I want to know at which uniaxial strain along x the energy above the undeformed crystal of CdCu2GeSe4 (I-42m) comes to 3.0 meV/atom, within 0.3 meV/atom. To find out, I run PBEsol calculations in the unnamed code. The settings at which I am able to carry out runs are +0.75, +1.5, +2.25 and +3 %.

At +0.75 % the calculation gives 0.3 meV/atom. My result is too low at this point. Since the energy rises as the crystal is deformed further, the next setting should be +2.25 %. It gives 3.1 meV/atom. With this I have reached 3.0 meV/atom within the tolerance, after two runs in all.